For CaZn2P2 (P-3m1), we search for the biaxial strain in the (10-10) plane that brings the volume per atom to 17.8 Å³. A result within 0.1 Å³ counts as a match. The method is MACE-MPA-0+D3(BJ), and the program is MACE. Only the following settings are possible for the runs: -3, -1.5, 0, +1.5 and +3 %.

We start at 0 %. The result is 18.6 Å³. The value so far is too high. We know that stretching a crystal usually gives it more volume. So the next run used −3 %. It gave 17.8 Å³. This result is within the tolerance. The search took two runs in total.